Among 11 crystals that contain sodium, a crystal with a formation energy of -1.83 eV/atom, within 0.09 eV/atom, is sought. The candidates are calculated individually with r2SCAN in VASP.

Earlier calculations provide the mean nearest-neighbour distance for every candidate, as given in the following table.

```
candidate    structure  mean nearest-neighbour distance (Å)
NaCu4SeS3         P3m1                               2.3311
K3NaTeSeO8        P3m1                               1.9765
NaTi2BiO6       P4/mmm                               2.0801
NaAlAg3         P6/mmm                               2.7702
NaMgP           P4/nmm                               2.6899
NaSbO3            Pnma                               2.0412
Na3AsS4          I-42m                               2.3960
Na3Bi            Fm-3m                               3.2924
NaMoO2            R-3m                               2.1690
NaCaHfNbO6       F-43m                               2.1499
NaLiSn4Cl10       I422                               2.6681
```

Previous calculations on crystals that contain sodium show that a higher formation energy is mostly found together with a larger mean nearest-neighbour distance. The next candidate is chosen with this in mind.

The first result, for NaAlAg3, is -0.03 eV/atom.

Since the value exceeds the target, the next candidate has a smaller mean nearest-neighbour distance. This is NaSbO3 (2.0412 Å), which yields -1.81 eV/atom.

This crystal therefore meets the requirement, and the search concludes after two runs.